Which of 11 crystals that contain gallium has a band gap of 0.630 eV, to within 0.060 eV? To answer this, the band gap is calculated with PBE+D3(BJ) in GPAW for one candidate at a time.

Previous calculations supply the following values of the mean nearest-neighbour distance for the candidates.

```
candidate            mean nearest-neighbour distance (Å)
AlGaTeSe (Pm)                                       2.52
GaN (NiAs type)                                     2.15
GaIn2As3 (I-4m2)                                    2.56
Al2GaAs2P (I-4m2)                                   2.42
AlGa3Sb2P2 (Amm2)                                   2.47
Al5Ga3Te3Se3S2 (Pm)                                 2.46
Ga3AlAs4 (P3m1)                                     2.46
Ga4Te3Se2S (Cm)                                     2.59
GaCuI4 (P2/m)                                       2.81
Ga2Tl2Se3S (P3m1)                                   2.57
Al2GaN3 (I-4m2)                                     1.91
```

Earlier results for crystals that contain gallium show that those with a larger mean nearest-neighbour distance mostly have a smaller band gap, and this guides the choice of candidates.

1. Al2GaN3 is calculated first and gives 3.092 eV.
2. Since the value exceeds the target, the next candidate should have a larger mean nearest-neighbour distance. The choice falls on GaIn2As3 (2.56 Å), which gives 0.000 eV.
3. On a linear estimate, the target should be met at a mean nearest-neighbour distance near 2.43 Å. Al2GaAs2P, with a mean nearest-neighbour distance of 2.42 Å, is the nearest of the remaining crystals and gives 1.407 eV.
4. The last two results, joined by a straight line, point to a mean nearest-neighbour distance of about 2.50 Å. This is best matched among the remaining candidates by AlGaTeSe (2.52 Å), for which the value is 0.623 eV.

The result matches the target of 0.630 eV, so this crystal is the one sought.